The task in this exercise is to find the biaxial strain in the (001) plane that brings the density of states near the Fermi level of IrRuSiGe (P4mm) to 0.364 states/eV per atom, to within 0.005 states/eV per atom, using r2SCAN as implemented in the unnamed code. Calculations are available only at the following settings: -1, -0.5, 0, +0.5 and +1 %.

To start, we try 0 %, which gives 0.417 states/eV per atom. One run cannot show whether to increase or decrease the setting, and the value is too high. At -1 % we obtain 0.367 states/eV per atom. Here the result meets the target within the tolerance, and the search is complete after two runs.